# Identification of a crystal with a specified transverse speed of sound among crystals that contain magnesium

The aim is to identify, among 11 crystals that contain magnesium, one with a transverse speed of sound of 3.39 km/s within 0.06 km/s. The candidates are calculated one after the other with MACE-MPA-0 in MACE.

The following table gives the mean atomic mass of the candidates, which is available before any calculation is made.

| candidate | structure | mean atomic mass (u) |
|---|---|---|
| MgZrS3 | Cm | 42 |
| MgZnGa2In2O8 | Pm | 42 |
| MgHf2CdFe4Re4 | P1 | 122 |
| MgZnSe2 | P3m1 | 62 |
| MgTeO | R3 | 56 |
| Mg4ZrHfO8 | C2/m | 35 |
| MgZn5O6 | P3m1 | 37 |
| Mg3B2S6 | Pnnm | 26 |
| LaMg | CsCl type | 82 |
| SrLi2MgAsPO8 | P3 | 26 |
| SrLi8MgB4O12 | P2/m | 15 |

The selection makes use of the observation, from earlier results for crystals that contain magnesium, that a higher mean atomic mass is mostly accompanied by a lower transverse speed of sound. The search begins with MgZrS3, and its transverse speed of sound is found to be 2.55 km/s. Since the value falls short of the target, a candidate with a lower mean atomic mass is chosen, namely SrLi8MgB4O12 (15 u). The calculation yields 3.71 km/s. A crystal with a higher mean atomic mass is needed because the last value is too high. The choice falls on Mg3B2S6 (mean atomic mass 26 u), which gives 3.37 km/s. This crystal meets the target of 3.39 km/s within the tolerance and is thus the one that was sought. The search required three runs.